Finding the biaxial strain in the (001) plane that gives LaAlO3 (I4/mcm) a desired band gap

The question addressed here is at which biaxial strain in the (001) plane the band gap of LaAlO3 (I4/mcm) reaches 3.575 eV, within 0.010 eV, and it is answered by PBE calculations in CP2K. Calculations are available only at 0, +1, +2 and +3 %, so the answer can be given only in terms of these settings.

The search begins at 0 %, where the calculation yields 3.389 eV. With the first run at one end of the range producing a value that was too low, only settings lying on one side were left to examine. Of these, +2 % came next, and the result was 3.580 eV. No further calculation is required, as this result already lies within the tolerance. If one interpolates between the runs, exactly 3.575 eV is expected at about +1.95 %.